Screening of crystals with the zinc-blende structure for band gap

The search seeks, among 13 crystals with the zinc-blende structure, one with a band gap of 0.893 eV to within 0.060 eV, calculating each candidate in turn with PBE in Elk 10.4.9. Before these calculations, the structures were relaxed with LDA.

Each candidate's mean atomic mass, known in advance, is given below.

| candidate | mean atomic mass (u) |
|---|---|
| GePb | 139.91 |
| BP | 20.89 |
| HfC | 95.25 |
| GeSn | 95.67 |
| SiGe | 50.36 |
| InP | 72.90 |
| NbN | 53.46 |
| SnC | 65.36 |
| MgO | 20.15 |
| SiC | 20.05 |
| WC | 97.93 |
| GaP | 50.35 |
| TiC | 29.94 |

The choice is guided by earlier results for crystals with the zinc-blende structure, in which the band gap is mostly smaller where the mean atomic mass is higher.

The first calculation, of WC, yields 0.000 eV.

Too low, so the search turns to a lower mean atomic mass, choosing SnC (65.36 u), which gives 0.911 eV.

This crystal meets the criterion, and the search concludes after two runs.